**Finding a target density of states near the Fermi level among crystals with the Heusler structure that contain tungsten**

The aim is to find, among 13 crystals with the Heusler structure that contain tungsten, one with a density of states near the Fermi level of 0.99 states/eV per atom, within 0.02 states/eV per atom. Candidates are calculated one by one with PBE in FLEUR MaX-R8.1. Before these calculations, all structures were relaxed with PBEsol. The table below lists the mean atomic mass already known for each candidate.

```
candidate	mean atomic mass (u)
RuWGe2	107.54
Ni2CuW	91.19
RuWMo2	119.20
AlCo2W	82.17
AlIr2W	148.82
AlNi2W	82.05
AlRu2W	103.24
V2RuW	96.70
AgRu2W	123.46
RuWSi2	85.27
AlCu2W	84.48
InRu2W	125.20
PtRu2W	145.26
```

For crystals with the Heusler structure that contain tungsten, previous results link a higher mean atomic mass to a higher density of states near the Fermi level in most cases, which informs the next choice. The first candidate is RuWSi2, with a calculated density of states near the Fermi level of 0.84 states/eV per atom. This is too low, so the next candidate has a higher mean atomic mass: AlRu2W, with 103.24 u. It gives 0.98 states/eV per atom. The target value 0.99 states/eV per atom is met by this crystal, and the search stops.